The aim is to find the biaxial strain in the (0001) plane at which the band gap of Ga3InSe2S2 (P3m1) reaches 1.19 eV within 0.02 eV. Each run uses LDA in FLEUR. The geometries used here come from an earlier relaxation with PBE+D3(BJ). Only the settings -2.25, -1.5, -0.75 and 0 % are available for calculation.

A first calculation at -1.5 % gives 1.02 eV. The result is below the target. A second run at -0.75 % is needed to find the direction. It gives 0.86 eV. A straight line through the last two runs reaches the target at about -2.30 %. The nearest available setting is -2.25 %, which gives 1.18 eV. The deviation from 1.19 eV is within the tolerance. In total, the search took three runs.

The table below lists all runs described above in the order in which they were made.

```
strain (%)  band gap (eV)
-1.5                 1.02
-0.75                0.86
-2.25                1.18
```